Target: a mean nearest-neighbour distance of 2.553 Å for Mg2TeS (P3m1), tolerance 0.001 Å. Variable: biaxial strain in the (0001) plane. Calculations: PBEsol in the unnamed code. The set of permitted settings is -2, -1, 0, +1 and +2 %. Runs outside this set are not possible.

Starting at -1 %, the calculation gives 2.549 Å.

The current value is too low. Since stretching a crystal usually moves its atoms apart, the next run uses +1 %. It gives 2.556 Å.

By a linear estimate, the target lies at about +0.1 %. Running at the nearest available setting, 0 %, gives 2.553 Å.

The target of 2.553 Å is met within tolerance, and the search stops here.

For reference, the runs described above are tabulated here in chronological order.

```
strain (%)  mean nearest-neighbour distance (Å)
-1                                        2.549
1                                         2.556
0                                         2.553
```